Which of the films with (0001) faces has the wanted ionisation energy

Which of 16 films with (0001) faces has an ionisation energy of 2.65 eV, within 0.10 eV? I calculated the ionisation energy for one candidate at a time, using PBE in VASP 6.6.1. Previous calculations provide the mean nearest-neighbour distance for all candidates, as follows:

```
candidate	crystal structure	film	mean nearest-neighbour distance (Å)
Rh2S3(0001)	–	8 Å, Rh at the surface	2.2849
AlGaO3(0001)	–	9 Å, Ga at the surface	1.8734
SrCd2P2(0001)	P-3m1	7.3 Å	2.7105
Cu3AgO2(0001)	–	12 Å, O at the surface	1.9215
Cu6Ag2SeO3(0001)	–	12 Å, Se at the surface	1.9731
Ge4F(0001)	–	13 Å, H-capped, F at the surface	2.1948
In2O3(0001)	R-3c	4.9 Å	2.0535
Na3P(0001)	P6_3/mmc	8.8 Å	2.9075
TiZnO3(0001)	R-3	9.4 Å	1.9015
Ge3N4(0001)	P6_3/m	6.2 Å	1.7962
Al2O3(0001)	R-3c	8.7 Å	1.8066
MgSiO3(0001)	R-3	9.1 Å	1.8228
SiO2(0001)	P3_121	11.0 Å	1.6035
Gd2O3(0001)	P-3m1	6.0 Å	2.3298
Ga3InO6(0001)	–	9 Å, In at the surface	1.9369
Al2GaBiO6(0001)	–	9 Å, Bi at the surface	1.9153
```

The choice of candidates rests on earlier results for films with (0001) faces: those with a larger mean nearest-neighbour distance mostly have a lower ionisation energy.

I started with Gd2O3(0001). Its ionisation energy comes out as 5.86 eV. Since the value is too high, the next choice is Na3P(0001), whose mean nearest-neighbour distance is larger at 2.9075 Å. The result is 2.66 eV. So this crystal is the one that was wanted, and no further candidates need to be checked.